We want to find the pressure that brings the density of Sr2TiSnO6 (P4/mmm) to 5.764 g/cm³, within 0.010 g/cm³. The density is calculated with vdW-DF-cx, using SIESTA. Only the settings 0, 2.5, 5 and 7.5 GPa can be used for the calculations.

The first run, at 7.5 GPa, gives 5.910 g/cm³. So far the result is too high. It is known that pressure raises the density, and this points to 5 GPa as the next setting. That run gives 5.836 g/cm³. A straight line through the last two runs reaches the target at about 2.6 GPa. The nearest available setting is 2.5 GPa, which gives 5.759 g/cm³. With this result inside the tolerance, the search for 5.764 g/cm³ is complete after three runs.